Which of the crystals of space group P-43m has the wanted maximum zone-centre phonon frequency without LO shift

Our target is a maximum zone-centre phonon frequency without LO shift of 1016 cm⁻¹, with a tolerance of 30 cm⁻¹, somewhere among 11 crystals of space group P-43m. We calculate the candidates one by one with MACE-MPA-0 in MACE 0.3.16. We start from the bulk modulus of the candidates, taken from earlier calculations and collected in the table below.

```
candidate  bulk modulus (GPa)
Sn3P4                    41.4
Na3CuI4                  15.6
Y2Mg3As4                 51.5
Ge7Sn                    64.7
Zr3Ge4Sn                 53.7
Mg3Cu3As4                63.5
Rb4VS4                    8.9
GaIn3Sb4                 43.0
Si3SnC4                 175.5
InB3N4                  229.5
SnC7                    214.9
```

For crystals of space group P-43m, earlier results suggest that the maximum zone-centre phonon frequency without LO shift is mostly higher when the bulk modulus is higher. The choice of candidates follows this trend.

The first candidate is Y2Mg3As4, and its maximum zone-centre phonon frequency without LO shift comes out as 268 cm⁻¹. The result is below the target. We move to a crystal with a higher bulk modulus, SnC7 at 214.9 GPa, and obtain 1023 cm⁻¹. Its result is within the tolerance, so the search stops here with this crystal as the answer.